**Searching crystals of space group P3m1 that contain carbon for a target formation energy**

This section searches 10 crystals of space group P3m1 that contain carbon for one whose formation energy is 1.270 eV/atom, within 0.040 eV/atom. Each candidate is calculated in turn with PBEsol in GPAW. For each candidate, the volume per atom is already known from earlier calculations and is given below.

| candidate | volume per atom (Å³) |
|---|---|
| Hf3Al2W3C4 | 13.279 |
| Ta3Nb3C4 | 13.042 |
| TiMo3CN3 | 9.882 |
| NbSi5Ge3C3 | 14.456 |
| Zr3Nb3C4 | 14.087 |
| TaSi3SnC3 | 13.749 |
| SiGe3C2 | 16.506 |
| TiTaVC3 | 9.936 |
| TaSi4C5 | 11.114 |
| Ti3Al3C4 | 12.152 |

Earlier results for crystals of space group P3m1 that contain carbon show that those with a larger volume per atom mostly have a higher formation energy. This guides the choice of the next candidate.

The first candidate is NbSi5Ge3C3, and its formation energy comes out as 0.151 eV/atom.

This is too low, so a crystal with a larger volume per atom is next: SiGe3C2, whose volume per atom is 16.506 Å³. It gives 1.266 eV/atom.

This crystal is the one that was looked for, and the search ends after two runs.